Target: a band gap of 4.946 eV, within 0.200 eV, among 11 crystals of space group R3m. Each candidate is calculated separately with HSE06@PBE in GPAW. The geometries used here were relaxed with PBEsol first. Here is the known mean atomic mass for every candidate:

| candidate | mean atomic mass (u) |
|---|---|
| Li3NbTe3S | 66.07 |
| Sr2ClF3 | 44.61 |
| Cd5Te4S | 110.45 |
| KNO3 | 20.22 |
| NaNbO3 | 32.78 |
| SnPbTeSe | 133.12 |
| NaBiSeS | 85.75 |
| Na2Cd3SeS3 | 62.04 |
| Zn3CdTeS3 | 66.54 |
| Cs2CdSeSO6 | 53.20 |
| LiGaTeS | 59.08 |

Past results on crystals of space group R3m point one way. A higher mean atomic mass usually comes with a smaller band gap, and that helps decide what to try.

First candidate: Sr2ClF3. Its band gap comes out at 7.419 eV. Too high. Going to a higher mean atomic mass, I picked NaBiSeS (85.75 u), which gives 1.931 eV. A straight line through the last two results puts the target at a mean atomic mass of about 63.15 u. Among the remaining candidates, Na2Cd3SeS3 comes nearest, at 62.04 u. It gives 2.122 eV. That's too low, so next is a crystal with a lower mean atomic mass: Cs2CdSeSO6, at 53.20 u. It gives 4.870 eV. That matches the target of 4.946 eV, and the search is done after four runs.